Calculations with RPBE in SIESTA are used, one candidate at a time, to find which of 8 crystals of space group C222 reaches a band gap of 4.006 eV, allowing 0.200 eV. For each candidate the mean nearest-neighbour distance is already known from earlier calculations, and these values are collected in the following table.

| candidate | mean nearest-neighbour distance (Å) |
|---|---|
| ZrSi2O6 | 1.68 |
| Hf2SnO6 | 1.96 |
| TiSi2O6 | 1.66 |
| CuAg3Au8 | 2.73 |
| Nb2WGe6 | 2.69 |
| V2WGe6 | 2.64 |
| Si2SnO6 | 1.68 |
| CuAuSn8 | 2.87 |

Within crystals of space group C222, previous results suggest that a larger mean nearest-neighbour distance usually comes with a smaller band gap, so the mean nearest-neighbour distance serves as a guide. The crystal Si2SnO6 comes first, and its band gap turns out to be 2.976 eV. As the result is too low, the search moves to a smaller mean nearest-neighbour distance and takes TiSi2O6 (1.66 Å), which comes out at 4.046 eV. This result lies within the tolerance, and the crystal is the one sought.